For InAlSb2 (P-4m2), the pressure required for a mean nearest-neighbour distance of 2.58 Å within 0.01 Å is located by successive LDA runs in GPAW 26.7.0. Calculations are available only at the following settings: 0, 2, 4 and 8 GPa.

The search starts at 0 GPa, giving 2.68 Å. The result so far is too high. Given that pressure usually brings the atoms closer together, 2 GPa is chosen next and yields 2.65 Å.

From a straight line through the last two runs, the target lies at about 6.7 GPa. The run at 8 GPa, the closest available setting, gives 2.58 Å. This lies within the tolerance, and the search ends.